Among 13 crystals of three elements, we look for one whose band gap lies within 0.2 eV of 4.2 eV. The calculations use Quantum ESPRESSO 7.5 at the RPBE level, one candidate at a time. All structures were first relaxed with r2SCAN and then used unchanged in the calculations. The candidates, with their known values of mean atomic mass, are as follows.

<table>
<tr><th>candidate</th><th>structure</th><th>mean atomic mass (u)</th></tr>
<tr><td>Ta5NbN3</td><td>Cm</td><td>115.5</td></tr>
<tr><td>MgHgSe2</td><td>P6_3mc</td><td>95.7</td></tr>
<tr><td>AgNbO3</td><td>cubic perovskite</td><td>49.8</td></tr>
<tr><td>Ag2CO3</td><td>P6_3/mmc</td><td>46.0</td></tr>
<tr><td>SiSn3O8</td><td>Immm</td><td>42.7</td></tr>
<tr><td>Zr3SiO8</td><td>Immm</td><td>35.8</td></tr>
<tr><td>LaCu2Pt3</td><td>Cmmm</td><td>141.9</td></tr>
<tr><td>TiGeO4</td><td>P-42_1m</td><td>30.7</td></tr>
<tr><td>TiTa5N3</td><td>Cm</td><td>110.5</td></tr>
<tr><td>Au4SnSb</td><td>R3</td><td>171.4</td></tr>
<tr><td>Y2Si2O7</td><td>Fd-3m</td><td>31.5</td></tr>
<tr><td>WMoO6</td><td>C2/m</td><td>47.0</td></tr>
<tr><td>WMoO6</td><td>Cmm2</td><td>47.0</td></tr>
</table>

In earlier results for crystals of three elements, crystals whose mean atomic mass is higher mostly have a band gap that is smaller. This trend steers the search. First, Y2Si2O7 is calculated, giving 5.1 eV. The result lies above the target. We therefore move to a higher mean atomic mass and try AgNbO3 (49.8 u), which gives 1.5 eV. The last two results, joined by a straight line, indicate a mean atomic mass of around 36.1 u. The closest candidate still available is Zr3SiO8 (35.8 u). Its result is 2.6 eV. The search ends here without a match. On the basis of the results so far and the rule guiding the search, the wanted crystal should have a mean atomic mass between 31.5 u and 35.8 u, but none of the candidates not yet calculated falls in that range. The closest result was that of Y2Si2O7, at 5.1 eV.